I looked for the biaxial strain in the (001) plane at which LiCrO2 (C2/m) has a band gap of 1.305 eV, within 0.010 eV. The runs used PBEsol in VASP. The calculations can only be done at -1.5, -0.75, 0, +0.75 and +1.5 %, so those are the values to pick from.

The first run, at 0 %, gave 1.192 eV. The value was too low. With one point I didn't know the direction, so I tried +1.5 %. That gave 1.300 eV. This lies within the tolerance of the target. The search took two runs.